Which of 11 crystals that contain niobium has a density of 4.74 g/cm³, within 0.10 g/cm³? The density is calculated for one candidate at a time with PBE+D3(BJ) in VASP.

We already know the mean atomic mass of each candidate. These values are listed here.

```
candidate   structure  mean atomic mass (u)
Nb2WSnSe8        Imm2                    93
ScNbS4          P-6m2                    44
ZrNbMo4S12         Cm                    53
ZrHfTaNbS8       P2/m                    67
Nb3Se2S4           P1                    63
NbWTe2S2         P3m1                    99
LuNbSe6            Pm                    93
NbBiTe2Se2      P-6m2                   119
NbW3Te5Se3         Pm                   127
NbFeSe4            Cm                    77
NbMo3Se8         Imm2                    84
```

To decide which candidate to try, we use what is known about crystals that contain niobium. Earlier results show that those with a higher mean atomic mass mostly have a higher density.

The first calculation is for NbFeSe4 and gives 6.57 g/cm³. The result is above the target. The next choice is a crystal with a lower mean atomic mass: ScNbS4, at 44 u. It gives 3.82 g/cm³. From the last two results, a straight line points to a mean atomic mass near 55 u. ZrNbMo4S12 is nearest among those left, with 53 u, and gives 4.94 g/cm³. No crystal was found. To see why the search stops, compare two facts. First, the results so far and the search rule require a mean atomic mass between 44 u and 53 u. Second, none of the candidates not yet tried lies in that range. The result nearest to the range was 4.94 g/cm³, for ZrNbMo4S12.